The task was to find a crystal with a mean nearest-neighbour distance of 2.485 Å, within 0.020 Å, among 9 crystals of space group P2. Calculations used MACE-MPA-0+D3(BJ) in MACE 0.3.16, one crystal after another.

The mean atomic mass did not need calculating. It was known for all candidates, as follows.

```
candidate    mean atomic mass (u)
ZrBr2Cl2                       64
ZrHfTiSiO8                     39
NbBiCl8                        59
Sc2TaNbO8                      41
Y2TaNbO8                       48
Hf2TiSnO8                      54
La2TaNbO8                      57
Zr2TiSi3O12                    28
ZrTiSn2S8                      53
```

We relied on a trend seen in crystals of space group P2. Where the mean atomic mass was higher, the mean nearest-neighbour distance was mostly larger too. The next candidate was picked on that basis.

First came Zr2TiSi3O12. Its mean nearest-neighbour distance was 1.697 Å. Too low. The next candidate needed a higher mean atomic mass. NbBiCl8 had 59 u and gave 2.408 Å. From the last two results, a straight line pointed to a mean atomic mass near 62 u. We took ZrBr2Cl2, whose mean atomic mass was 64 u. It gave 2.481 Å. This was the one. It met the target of 2.485 Å, and the search ended after three runs.